# A search among crystals of four elements for a prescribed bulk modulus

We search 15 crystals of four elements for one with a bulk modulus of 91.07 GPa within 7.00 GPa, calculating bulk modulus with MACE-MPA-0 in MACE 0.3.16 for one candidate at a time.

Previously calculated mean nearest-neighbour distances for all candidates are as follows.

| candidate | structure | mean nearest-neighbour distance (Å) |
|---|---|---|
| BaCa2PbO | P4/mmm | 2.76 |
| MnCoRhGe | F-43m | 2.57 |
| RuMoSiC | P3m1 | 2.25 |
| CaLi4Se2I2 | P4/mmm | 2.68 |
| AlGaPN | P3m1 | 2.07 |
| SrCuSO | Cmcm | 2.16 |
| AlGa2SbAs2 | Pm | 2.51 |
| Zr2Hf3TiN6 | C2/m | 2.23 |
| AuPdSn6Bi2 | C2 | 2.86 |
| ZrTi2Pb3O9 | P-3m1 | 2.11 |
| Cd4HgSe2S3 | R3m | 2.61 |
| Al5SbAsP3 | P1 | 2.41 |
| YV2BiO8 | I-4 | 1.87 |
| BaCaAl4Ga4 | Cmmm | 2.78 |
| Zr3CoPd2Ge3 | Amm2 | 2.59 |

For crystals of four elements, a lower bulk modulus is mostly found together with a larger mean nearest-neighbour distance, according to earlier results. Candidates are chosen accordingly.

The search starts with BaCaAl4Ga4: 48.96 GPa. The last value lies below the target. Moving to a smaller mean nearest-neighbour distance, Cd4HgSe2S3 (2.61 Å) is calculated, and 45.05 GPa is obtained. For Cd4HgSe2S3, the deviation from the target increased against expectation. Mean nearest-neighbour distance alone does not determine the outcome. As the value was below the target, Al5SbAsP3 was calculated next, having a smaller mean nearest-neighbour distance, 2.41 Å. It gave 85.13 GPa. This crystal is therefore identified as the one sought, and no further candidates are examined.